Among 12 crystals that contain gallium, we look for one whose band gap equals 0.365 eV to within 0.080 eV. The band gap is calculated with r2SCAN+D3(BJ)-ATM in the unnamed code, one candidate after another. Each candidate's volume per atom is already available from earlier calculations, and the table below sets these values out.

```
candidate	structure	volume per atom (Å³)
GaAlAs2	P-4m2	22.58
GaIn3Sb2AsP	Pm	28.99
Ga5InP6	Cm	20.92
GaAuSe2	I-42d	24.25
Ga3InAsP3	Amm2	21.96
InGaZnO4	R3m	11.58
Ga2Cu2Se3S	C2	20.71
Ga3InTeSeS2	P3m1	25.77
Sc3Al3Ga3In2BN12	P3	11.82
Al5GaP6	P31m	20.31
AlGaI6O18	P3	14.24
Ga3Sb2As	I-4m2	26.41
```

For crystals that contain gallium, earlier results suggest that the volume per atom and the band gap tend to move in opposite directions: a larger volume per atom mostly comes with a smaller band gap. This helps us choose among the candidates.

The first candidate is Ga3InAsP3, and the calculation gives a band gap of 1.384 eV.

This is too high, so a crystal with a larger volume per atom is chosen next: Ga3Sb2As, with a volume per atom of 26.41 Å³. It gives 0.370 eV.

Since this is within the tolerance of the target, this crystal is the one we were looking for.